Search for the strain along [110] under uniaxial stress that brings the maximum zone-centre phonon frequency without LO shift of ScInN2 (P4/mmm) to 505.40 cm⁻¹, within 0.70 cm⁻¹. The values are calculated with PBE in the unnamed plane-wave code. Only the following settings are available: 0, +1.2, +2.4 and +3.6 %.

First run: 0 %, giving 491.75 cm⁻¹.
The first run used a setting at one end of the range. Its result was too low. Only settings on one side remain. The next run uses +1.2 % and gives 496.56 cm⁻¹.
A straight line through the last two runs reaches the target at about +3.4 %. The nearest available setting is +3.6 %. It gives 504.91 cm⁻¹.
This lies within the tolerance. The search ends.